Among 12 crystals with the hcp structure, a crystal with a transverse speed of sound of 3.5 km/s (tolerance 0.1 km/s) is sought. Each candidate is calculated separately with PBEsol in Quantum ESPRESSO.

The mean nearest-neighbour distance of each candidate, known from earlier calculations, is listed below.

| candidate | mean nearest-neighbour distance (Å) |
|---|---|
| Au | 2.859 |
| Co | 2.440 |
| Os | 2.669 |
| Zr | 3.152 |
| Pd | 2.724 |
| Re | 2.731 |
| La | 3.657 |
| Ti | 2.840 |
| Sc | 3.165 |
| Ag | 2.863 |
| Hf | 3.094 |
| Ir | 2.706 |

Selection rule, valid for crystals with the hcp structure: a larger mean nearest-neighbour distance mostly indicates a lower transverse speed of sound, according to earlier results.

The search begins with Ag, which gives 1.8 km/s.

Below target. Selecting a smaller mean nearest-neighbour distance: Os, mean nearest-neighbour distance 2.669 Å, result 3.5 km/s.

The search is complete: the crystal sought has been identified after two runs.